Which of 11 crystals of space group P6_3mc has a minimum direct gap of 4.527 eV, within 0.090 eV? The minimum direct gap is calculated with PBE0@PBE in GPAW, one candidate at a time. Before these calculations, the structures had been relaxed with PBEsol.

Below, each candidate is listed with its mean atomic mass, which is known beforehand.

| candidate | mean atomic mass (u) |
|---|---|
| HfC | 95.25 |
| Zn2CdTe3 | 104.33 |
| MgS | 28.18 |
| Mg2Pd3O8 | 38.14 |
| ZnO | 40.69 |
| Zn2CdSe3 | 80.01 |
| Zn2CdO3 | 48.53 |
| Ga3As2P | 65.00 |
| Al3As2P | 43.63 |
| AlGa2N3 | 34.74 |
| Zn2CdS3 | 56.56 |

The choice is guided by earlier results for crystals of space group P6_3mc, in which a higher mean atomic mass mostly comes with a smaller minimum direct gap. The search starts with Zn2CdSe3, which gives 2.487 eV. Too low. A lower mean atomic mass should help, so the next candidate is MgS, with a mean atomic mass of 28.18 u. It gives 5.195 eV. From a straight line through the two latest results, we expect the target near a mean atomic mass of 40.97 u. The nearest remaining candidate is ZnO, with 40.69 u, which gives 3.208 eV. A linear estimate based on the last two results points to a mean atomic mass of about 32.39 u. We take AlGa2N3, whose mean atomic mass of 34.74 u is closest among those left, and get 4.503 eV. No further crystals need to be checked, since this one is within the tolerance of the target.